**Screening crystals that contain arsenic for a given effective electron mass**

The goal is a crystal with an effective electron mass of 0.11 mₑ. A deviation of up to 0.01 mₑ is accepted. There are 8 crystals that contain arsenic to choose from. We calculate them one by one with r2SCAN in the unnamed code. Before these calculations, the structures were relaxed with a different method, PBE. The following table lists the minimum direct gap of the candidates. All values come from earlier calculations.

| candidate | minimum direct gap (eV) |
|---|---|
| Ga2In3As2P3 (Cm) | 0.60 |
| Al3In2As5 (C2) | 1.33 |
| Al3GaInAs5 (R3m) | 0.77 |
| Al5Sb2As2P (Cm) | 1.45 |
| Al2Ga3SbAs4 (Imm2) | 0.80 |
| Y2TaAsO8 (Cm) | 3.71 |
| Ga3As2P (Imm2) | 1.06 |
| AuAsO2 (R-3m) | 1.93 |

Earlier work on crystals that contain arsenic shows a trend. A larger minimum direct gap mostly comes with a larger effective electron mass. The next candidate is chosen with this in mind.

Ga3As2P is calculated first. It gives 0.06 mₑ.

Too low. The next candidate should have a larger minimum direct gap. Al5Sb2As2P, at 1.45 eV, gives 0.36 mₑ.

By a straight line through the last two results, the target needs a minimum direct gap of about 1.12 eV. We pick Al3In2As5, whose minimum direct gap of 1.33 eV is closest. It gives 0.09 mₑ.

The search aimed at 0.11 mₑ. From the results and the guiding rule, the minimum direct gap of the wanted crystal should fall between 1.33 eV and 1.45 eV. No untried candidate lies there. The value for Al3In2As5, 0.09 mₑ, came closest. The search therefore ended without a result.